The density of Sc3InN4 (Cmmm) as a function of the biaxial strain in the (001) plane

The task is to find the biaxial strain in the (001) plane that brings the density of Sc3InN4 (Cmmm) to 5.73 g/cm³, within 0.02 g/cm³. Each run is a calculation with LDA in SIESTA. Calculations are available only at the following settings: -2.4, -1.2, 0, +1.2 and +2.4 %.

At 0 %, the starting point, the value is 5.62 g/cm³. The current value is too low. We recall that stretching a crystal usually lowers its density. This points to -1.2 % as the next setting, and the calculation gives 5.72 g/cm³. The target of 5.73 g/cm³ is thus met. The search required two runs.